### Determination of the biaxial strain in the (0001) plane at which WMoSe2S2 (P-6m2) attains a given volume per atom

At what biaxial strain in the (0001) plane does the volume per atom of WMoSe2S2 (P-6m2) come to 18.56 Å³? A result within 0.03 Å³ is accepted, and each run is made with PBE+D3(BJ) in the unnamed code. Calculations can be carried out at the following settings only: -1, -0.5, 0, +0.5 and +1 %.

The search is begun at −1 %, where 18.24 Å³ is found. It is known that stretching a crystal usually gives it more volume. With the current value too low, the setting is therefore moved to 0 %, and 18.54 Å³ is obtained. The required value, 18.56 Å³, is reproduced within the tolerance, and the search is concluded.